To find a crystal with a transverse speed of sound of 2.2 km/s within 0.1 km/s among 12 crystals that contain silver, candidates are calculated one after another with LDA in CP2K.

For all candidates, the mean atomic mass is available beforehand:

\begin{tabular}{lrr}
\hline
candidate & structure & mean atomic mass (u) \\
\hline
YInAg2S4 & I-4 & 68.46 \\
Ag3Hg & Cu3Au type & 131.05 \\
GaCd2AgSe2S2 & Fmm2 & 78.06 \\
Ag2HgSiTe4 & I-42m & 119.35 \\
ZnAg & WC type & 86.62 \\
GaCd2AgS4 & I-42m & 66.33 \\
AlCuAg & P3m1 & 66.13 \\
Ag2HgSnSe4 & I-42m & 106.37 \\
AlGaCuAgTe4 & I-4 & 97.32 \\
CuAgHgSnSe4 & I-4 & 100.83 \\
AlAg & P-3m1 & 67.43 \\
AgGaS2 & I-42d & 60.43 \\
\hline
\end{tabular}

Earlier results for crystals that contain silver show that those with a higher mean atomic mass mostly have a lower transverse speed of sound, and this guides the choice of candidates. For GaCd2AgS4, the first candidate, the result is 2.0 km/s. The next candidate, AgGaS2, has a lower mean atomic mass of 60.43 u, chosen because the last result was too low. Its result is 2.2 km/s. This crystal meets the target of 2.2 km/s, so the search ends after two runs.